## Choosing from crystals that contain aluminium on the basis of formation energy

The task is to find, among 10 crystals that contain aluminium, one with a formation energy of -0.538 eV/atom to within 0.030 eV/atom. Candidates are calculated one by one with PET-MAD-S 1.6 in UPET. The table below lists the mean nearest-neighbour distance for each candidate, taken from earlier calculations.

```
candidate           mean nearest-neighbour distance (Å)
Ta3Al2C5 (C2/m)                                    2.15
TiTaAl2 (P4/mmm)                                   2.82
Al4Sb3P (Pmm2)                                     2.54
Al2GaSb2As (I-4m2)                                 2.58
Al2GaInN4 (P-4m2)                                  1.94
AlN (wurtzite)                                     1.89
AlGaInAs3 (C222_1)                                 2.49
Al2In2SbAs5 (R3m)                                  2.57
AlGa2InAs4 (P3m1)                                  2.48
AlInS3 (P6_3/mmc)                                  2.43
```

The choice is guided by earlier results for crystals that contain aluminium, in which a larger mean nearest-neighbour distance is mostly accompanied by a higher formation energy.

1. Starting with AlN, one obtains -1.649 eV/atom.
2. The value lies below the target, so Al2GaSb2As, whose mean nearest-neighbour distance of 2.58 Å is larger, is calculated next, giving -0.341 eV/atom.
3. Linear estimation from the last two results points to a mean nearest-neighbour distance near 2.48 Å. AlGa2InAs4, whose mean nearest-neighbour distance is 2.48 Å, is the closest left, and it gives -0.440 eV/atom.
4. A straight line through the last two results puts the target at a mean nearest-neighbour distance of about 2.38 Å. Of the candidates left, AlInS3 comes nearest (2.43 Å), and it gives -0.941 eV/atom.

Outcome: no match found. The results gathered, taken together with the rule that steered the search, place the mean nearest-neighbour distance of the wanted crystal between 2.43 Å and 2.48 Å. No remaining candidate has a mean nearest-neighbour distance in that interval. Closest result: AlGa2InAs4, with -0.440 eV/atom.